Which of the crystals of space group P-6m2 has the wanted maximum zone-centre phonon frequency without LO shift

The task is to find which of 9 crystals of space group P-6m2 has a maximum zone-centre phonon frequency without LO shift of 479 cm⁻¹, within 30 cm⁻¹. We calculate the maximum zone-centre phonon frequency without LO shift for one candidate at a time with r2SCAN+rVV10 in VASP 6.6.1. We start from the mean nearest-neighbour distance of each candidate, which earlier calculations provide. The table shows the values.

```
candidate  mean nearest-neighbour distance (Å)
GePbC2                                   2.025
MoSnS4                                   2.499
WMoS4                                    2.406
BSb                                      2.147
InTe                                     2.816
AlBPN                                    1.819
NbW3Se8                                  2.550
BP                                       1.847
PtMoTe4                                  2.722
```

For crystals of space group P-6m2, earlier results suggest that the mean nearest-neighbour distance and the maximum zone-centre phonon frequency without LO shift move in opposite directions: a larger mean nearest-neighbour distance mostly means a lower maximum zone-centre phonon frequency without LO shift. The choice of candidate follows this rule. For BSb, the first crystal we try, the result is 733 cm⁻¹. We are above the target. The next crystal, WMoS4, has a larger mean nearest-neighbour distance (2.406 Å) and gives 471 cm⁻¹. This is the crystal we were looking for, so the search stops here.